## On the biaxial strain in the (010) plane required for a given density in Si3Sn3N8 (Pm)

The question addressed here is what biaxial strain in the (010) plane gives Si3Sn3N8 (Pm) a density of 4.919 g/cm³, allowing a deviation of 0.010 g/cm³. It is answered by calculations with PET-OMat-S in UPET. The available settings are limited to -1.2, 0, +1.2 and +2.4 %.

At 0 %, the initial calculation yields 4.826 g/cm³.

The result up to this point is too low. Given that stretching a crystal usually lowers its density, the setting -1.2 % is taken next, and it gives 4.920 g/cm³. This value meets the target within the tolerance, and the search is therefore complete.